### A crystal with a set mean nearest-neighbour distance among crystals that contain germanium

Goal: find among 15 crystals that contain germanium one with a mean nearest-neighbour distance of 2.40 Å within 0.04 Å. Candidates are calculated one after another using PBEsol in Quantum ESPRESSO.

Known mean atomic mass of each candidate:

```
candidate,structure,mean atomic mass (u)
Mn4Co2SiGe,P-4m2,54.8
Ti2GeO6,C2,29.4
ZrSi6Ge2C5,R3m,33.2
HfTi3Si2Ge2,Pm,65.4
Si2Ge2PbC,Imm2,70.1
HfTiGe2,P2_1/m,92.9
Mg2Ge3,C2/m,53.3
Si5GeN8,Pm,23.2
ZnAu2GeS4,I-42m,82.5
HfTiCu2Ge2,I4mm,83.1
Ni3Pt3Si2Ge,I-4m2,98.9
W2Si3Ge,Amm2,87.4
CaGe2,Cmmm,61.8
Ge2TeS,Cm,76.2
GeSiC2,P31m,31.2
```

Earlier results for crystals that contain germanium show a trend. Those with a higher mean atomic mass mostly have a larger mean nearest-neighbour distance. This guides the choice of the next candidate.

Candidate 1 is ZrSi6Ge2C5. The calculated mean nearest-neighbour distance is 2.05 Å.

That is too low. Next comes a crystal with a higher mean atomic mass: Mn4Co2SiGe, at 54.8 u. It gives 2.41 Å.

The target was 2.40 Å. This crystal meets it. No further candidates are needed.